Which of 9 films with (001) faces has an ionisation energy of 6.259 eV, within 0.080 eV? We calculate the ionisation energy candidate by candidate with HSE06@PBE in GPAW 26.7.0. The structures come from a prior relaxation with PBEsol.

Earlier calculations give the band gap for every candidate, as the following table shows.

| candidate | crystal structure | film | band gap (eV) |
|---|---|---|---|
| SiO2(001) | rutile | 5.4 Å | 6.28 |
| CsI(001) | rock salt | 11.5 Å | 4.86 |
| HfSO(001) | P2_13 | 8.4 Å | 3.31 |
| KF(001) | rock salt | 15.9 Å | 7.18 |
| SnF2(001) | P4_12_12 | 10.3 Å | 3.89 |
| MgS(001) | rock salt | 7.8 Å | 3.87 |
| ZrS2(001) | P2_1/c | 12.4 Å | 2.02 |
| NaH(001) | rock salt | 21.6 Å | 4.10 |
| LiGaO2(001) | P4_12_12 | 9.6 Å | 4.38 |

Earlier results indicate that, among films with (001) faces, the ionisation energy is mostly higher when the band gap is larger. We let this guide the search.

For SiO2(001), the first candidate, we obtain an ionisation energy of 9.348 eV.

Too high. Next comes HfSO(001), with a smaller band gap of 3.31 eV. We obtain 5.778 eV.

The last two results define a line that meets the target at a band gap of roughly 3.71 eV. We choose MgS(001), with 3.87 eV, and get 6.226 eV.

The value meets the target of 6.259 eV within the tolerance, so this crystal is the one we want.